# Finding a crystal with a set effective hole mass among crystals that contain bismuth

One of 12 crystals that contain bismuth is wanted whose effective hole mass is 1.271 mₑ within 0.100 mₑ. The effective hole mass comes from PBE runs in VASP 6.6.1, one crystal per run. For every candidate, the band gap is already available from previous calculations and is listed below.

```
candidate	structure	band gap (eV)
Cs2TlBiBr6	Fm-3m	1.75
Cs2BiSbO4	C2	2.27
LaAl2BiO6	P4/nbm	2.87
AlBiO3	I4/mcm	1.55
Sn2Bi2O7	Fd-3m	2.71
GaIn2BiSe6	R3	0.69
Bi3AsO7	P-1	2.06
BiClO	P4/nmm	2.60
LuAl2BiO6	R32	2.61
Zr4BiSb3O14	R-3m	2.12
LiBiSe2	P4mm	0.35
TaSn2BiO6	R-3	1.97
```

Guide for the choice: in earlier results for crystals that contain bismuth, the effective hole mass was mostly larger where the band gap was larger. The calculation for BiClO, the first candidate, yields 1.116 mₑ. Below the target. Next is Sn2Bi2O7, whose band gap is larger at 2.71 eV, with a result of 3.590 mₑ. Above the target. Next is LuAl2BiO6, whose band gap is smaller at 2.61 eV, with a result of 1.221 mₑ. That is the crystal sought. Search complete after three runs.